The task is to find which of 9 films that contain germanium has an ionisation energy of 7.9 eV, to within 0.1 eV. The ionisation energy is calculated for one candidate at a time with optB88-vdW in SIESTA 5.4.2. The geometries used here are those obtained from an earlier relaxation with PBEsol. Previous calculations provide the band gap for each candidate, as follows.

```
candidate         crystal structure    film  band gap (eV)
Si2Ge2SnC(100)                 Imm2   3.6 Å           0.91
Si2GeC(11-20)                  P3m1   7.0 Å           0.34
SiGeO4(010)                    Cmmm   6.1 Å           2.41
HfGeO4(100)                    Cmmm  13.1 Å           1.10
GeTe(11-20)                     R3m  10.4 Å           0.58
Sc2GeTe2Se2(100)               Imm2   5.6 Å           0.64
Si2GeN4(010)                 P2_1/m   7.4 Å           0.92
GeSnO4(100)                 P-42_1m   9.2 Å           1.52
ZrGeO4(001)                  I4_1/a  13.2 Å           3.81
```

The selection draws on earlier results for films that contain germanium, in which a larger band gap has mostly been accompanied by a higher ionisation energy.

First candidate: SiGeO4(010), giving an ionisation energy of 8.2 eV. The value exceeds the target. We therefore moved to GeSnO4(100), whose band gap is smaller at 1.52 eV, and obtained 8.1 eV. Since the value is too high, the search moves to a smaller band gap and takes HfGeO4(100) (1.10 eV), which yields 8.0 eV. The result lies within tolerance of the target of 7.9 eV, so the search closes with this crystal.